## Pressure as a control parameter for the density of states near the Fermi level of Ta (bcc)

The pressure at which the density of states near the Fermi level of Ta (bcc) equals 1.248 states/eV per atom within 0.004 states/eV per atom is sought. Calculations are carried out with WC in FLEUR. Prior to these calculations, all structures were relaxed with PBEsol. No setting other than 0, 4, 8, 12 and 16 GPa can be used in a run.

The first run is made at 0 GPa and gives 1.312 states/eV per atom. With the first run made at a limit of the range and its value too high, settings on only one side are left for consideration. 4 GPa is selected next. The result is 1.286 states/eV per atom. From a linear estimate based on the last two results, the target is expected near 9.8 GPa. The closest setting that can be used is 8 GPa, where 1.262 states/eV per atom is obtained. A linear estimate places the target at about 10.3 GPa. Since 12 GPa is the nearest setting available, the next run is made there, with a result of 1.240 states/eV per atom. A setting within the tolerance is not found. The results for the adjacent settings 8 GPa and 12 GPa lie on either side of the target of 1.248 states/eV per atom, each outside the tolerance. Of the two, 12 GPa is closer, at 1.240 states/eV per atom. The target is estimated to be reached at about 10.5 GPa by a straight line between them.